Among 10 crystals that contain phosphorus, a crystal with a minimum direct gap of 0.82 eV is sought, within a tolerance of 0.03 eV. Each candidate is calculated in turn, with PBE in GPAW. Prior to these calculations, all structures had been relaxed using PBEsol.

The candidates and their known values of the mean atomic mass are listed below.

| candidate | structure | mean atomic mass (u) |
|---|---|---|
| AlSbP2 | Cm | 53 |
| Al5As2P3 | Imm2 | 38 |
| AlB2PN2 | P3m1 | 18 |
| Ga5As2P3 | Imm2 | 59 |
| CdGeP2 | I-42d | 62 |
| Al3Ga3As4P2 | P3m1 | 54 |
| Al3In3SbAs3P2 | P31m | 69 |
| Al6Sb3AsP2 | Cm | 55 |
| Al4As3P | Pmm2 | 45 |
| BaNaP | P-62m | 64 |

In earlier work on crystals that contain phosphorus, crystals with a higher mean atomic mass have mostly shown a smaller minimum direct gap. The next candidate is chosen with this in mind.

For Al5As2P3, the first candidate, the calculation gave 1.31 eV. The value lies above the target. The next calculation was for CdGeP2, which has a higher mean atomic mass (62 u), and the result was 0.89 eV. A linear estimate from the last two results placed the target at a mean atomic mass of about 66 u. The nearest candidate left was BaNaP (64 u), which gave 0.83 eV. This identifies the crystal in question, and no further candidates were examined.